Matching a chosen effective electron mass within a set of crystals that contain gallium

The question here is which of 13 crystals that contain gallium has an effective electron mass of 0.512 mₑ, within 0.020 mₑ. We calculate the effective electron mass one candidate at a time, with LDA in GPAW 26.7.0. Here is the minimum direct gap for each candidate, as found in earlier calculations.

| candidate | structure | minimum direct gap (eV) |
|---|---|---|
| GaP | R-3m | 1.1 |
| ScAl2GaN4 | P3m1 | 3.1 |
| ScAlGaN3 | P3m1 | 2.0 |
| Ga2AsP | Cm | 1.1 |
| Ga4TeSeS2 | P3m1 | 0.3 |
| Ga2HgS4 | I-4 | 1.6 |
| AlGaBAs3 | P3m1 | 0.3 |
| AlGaAsP | P3m1 | 1.2 |
| AlGaInP3 | P3m1 | 1.1 |
| GaInSeS | P6_3mc | 0.8 |
| GaInS2 | R3m | 0.9 |
| Ga2S3 | R-3c | 0.8 |
| NaGaF4 | R-3m | 4.8 |

In earlier results for crystals that contain gallium, the effective electron mass was mostly larger where the minimum direct gap was larger. We use that to pick the next candidate.

First up is GaInS2. The calculation gives an effective electron mass of 0.147 mₑ. Since we fell short, the next choice is ScAl2GaN4, with a larger minimum direct gap of 3.1 eV. Its result is 0.842 mₑ. Going by a straight line through the last two points, the target should sit at a minimum direct gap of about 2.1 eV. The best match still available is ScAlGaN3, with 2.0 eV. Its result is 0.450 mₑ. The search ends here without a match. Based on the results so far and the rule that guided the search, the wanted crystal should have a minimum direct gap between 2.0 eV and 3.1 eV, but none of the untried candidates falls in that range. The closest result came from ScAlGaN3, at 0.450 mₑ.